At which biaxial strain in the (001) plane does the in-plane stress of TaNbAl6 (C2/m) come to 3.1 GPa, to within 0.6 GPa? Calculations with PBE in GPAW 26.7.0 are used to answer this. Calculations are available only at the following settings: -2, -1, +1 and +2 %.

Starting at -2 %, the value obtained is -6.0 GPa. So far the result is too low. It is known that more stretching needs more tensile stress. The search therefore moves to +1 %, which yields 2.7 GPa. This lies within the tolerance around the target of 3.1 GPa, and the search ends after two runs.